**Sr3HfTiO7 (I4mm): biaxial strain in the (110) plane for a specified mean nearest-neighbour distance**

For Sr3HfTiO7 (I4mm), the biaxial strain in the (110) plane giving a mean nearest-neighbour distance of 2.120 Å, within 0.002 Å, is located through r2SCAN calculations in VASP. The available settings are limited to -2, -1, 0, +1 and +2 %. No other values can be run.

The first run, at 0 %, gives 2.133 Å. The current value is too high, and stretching a crystal usually moves its atoms apart. The search therefore moves to -2 %. The result there is 2.109 Å. The last two runs, joined by a straight line, meet the target at roughly -1.1 %. The next run is at -1 %: 2.121 Å. That meets the target within the tolerance. The search stops here after three runs.